We want to find the strain along [010] under uniaxial stress at which TiCoSi (Pnma) has a uniaxial stress of -3.36 GPa, give or take 0.60 GPa. To find it, we run PBE calculations in GPAW. The available settings are limited to -3, -1.5, +1.5 and +3 %.

The first calculation is done at +1.5 %. It comes out at 3.02 GPa.

Our current value is too high, and more stretching needs more tensile stress. The search therefore moves to -1.5 %, which gives -2.96 GPa. This is close enough to the target, and no further runs are needed.